### Memo: pressure needed to reach a target minimum direct gap for ZnTe (P6_422)

Question: at which pressure does the minimum direct gap of ZnTe (P6_422) reach 0.963 eV, within 0.040 eV? Calculations with GLLB-SC in GPAW are used to answer it. Prior to the calculations, each structure was relaxed with HSE06. Runs are available only at 0, 2, 4, 6 and 8 GPa.

A first calculation at 8 GPa returns 1.522 eV. Run one was made at the end of the range and returned too high a value. That leaves settings on one side only. 4 GPa comes next and gives 1.216 eV.

The next setting comes from a straight line through the last two runs, which hits the target at roughly 0.7 GPa. Nearest available is 0 GPa, with 0.738 eV. Drawing a straight line through the last two results puts the target near 1.9 GPa. At 2 GPa, the nearest setting available, the result is 0.978 eV. Since this is within tolerance, the search ends after four runs.